The question here is the pressure at which the lattice parameter b of TaVWN3 (Amm2) comes to 2.858 Å, within 0.001 Å. It is answered by calculations with r2SCAN in VASP 6.6.1. Calculations can be done at 0, 1.5, 3 and 6 GPa and at no other setting.

A first calculation at 0 GPa yields 2.863 Å.

It is known that pressure usually shortens the lattice parameters. With the current value too high, the search continues at 1.5 GPa, which yields 2.858 Å. This agrees with 2.858 Å to within the tolerance, and the search is complete.